# Finding a given volume per atom within crystals with the cubic perovskite structure

One at a time, 11 crystals with the cubic perovskite structure are calculated with PET-OMat-S in UPET 0.3.1 until one reaches a volume per atom of 19.5 Å³, within 1.0 Å³. The mean atomic mass is already known for every candidate:

| candidate | mean atomic mass (u) |
|---|---|
| YFeS3 | 48.2 |
| CsSnF3 | 61.7 |
| RbGeI3 | 107.8 |
| LaFeS3 | 58.2 |
| KCdF3 | 41.7 |
| CsPbI3 | 144.2 |
| NaNbO3 | 32.8 |
| ScBiO3 | 60.4 |
| RbCuF3 | 41.2 |
| CsCdF3 | 60.5 |
| RbCdF3 | 51.0 |

The choice draws on earlier results for crystals with the cubic perovskite structure: there, a higher mean atomic mass usually comes with a larger volume per atom. The first candidate is RbCuF3, with a volume per atom of 14.2 Å³. Since the result lies below the target, LaFeS3 comes next, with a higher mean atomic mass of 58.2 u. Its value is 19.0 Å³. LaFeS3 meets the target with 19.0 Å³, after two runs.